Here's a search for the pressure at which HfO2 (fluorite) has a minimum direct gap of 3.88 eV (tolerance 0.01 eV). All runs are PBE, done in Quantum ESPRESSO. For reference, the setup only allows runs at 0, 4, 8 and 12 GPa.

The first setting tried is 4 GPa, which gives 3.93 eV. That's too high, and from one run there's no telling which way to go, so the second run is at 0 GPa. It gives 3.88 eV. That sits within the tolerance of the target, so no further runs are needed. Total: two runs.